### Share of S replaced by Te required for a target volume per atom in InBiS3 (R3m)

The share of S replaced by Te at which the volume per atom of InBiS3 (R3m) reaches 26.326 Å³, within 0.700 Å³, is sought by calculations with rVV10 in Quantum ESPRESSO. The available settings are limited to 0, 33.3, 50, 83.3 and 100 %.

A value of 28.130 Å³ results from the initial run at 33.3 %. A second run at 83.3 % is needed, because the first value is too high and one run gives no direction. It yields 32.606 Å³. A straight-line estimate through the last two points gives about 13 %. The nearest available setting is 0 %, and it yields 24.877 Å³. Between the adjacent settings 0 % and 33.3 % the result passes 26.326 Å³, but neither run is within the tolerance. The search therefore ends with no setting found. 24.877 Å³, for 0 %, is the closest value, and a straight line between the two results reaches 26.326 Å³ at about 15 %.